### Finding the biaxial strain in the (0001) plane at which ZrTiMo4N6 (P-3m1) reaches a chosen volume per atom

Here the aim is to adjust the biaxial strain in the (0001) plane until the volume per atom of ZrTiMo4N6 (P-3m1) comes within 0.020 Å³ of 10.356 Å³. Each run is a calculation with PET-OMAD-S in UPET. In the present case, a calculation can be run at 0, +0.75, +1.5 and +2.25 % only.

Our starting point is 0 %, which gives 10.058 Å³. The value so far is too low. We know that stretching a crystal usually gives it more volume, so the next setting to try is +0.75 %. It gives 10.162 Å³.

The last two runs define a straight line, which crosses the target at approximately +2.15 %. At the nearest available setting, +2.25 %, we obtain 10.366 Å³. The value agrees with the target of 10.356 Å³ within the tolerance, which concludes the search after three runs.